## The pressure at which Hf2TiPb3O9 (P4/mmm) reaches a target density

This section searches for the pressure that brings the density of Hf2TiPb3O9 (P4/mmm) to 10.17 g/cm³, within 0.03 g/cm³. All runs use MS2 in VASP. For this question, the available settings are 0, 4, 8 and 12 GPa, and we cannot compute any values in between.

We begin with a run at 0 GPa, which gives 9.78 g/cm³. The current value is too low, and pressure raises the density. The next setting is therefore 4 GPa. It returns 9.98 g/cm³. A linear estimate from the last two points puts the target at about 7.8 GPa. The closest setting available is 8 GPa, and it yields 10.17 g/cm³. The search stops here, with three runs in total, because this value matches 10.17 g/cm³ closely enough.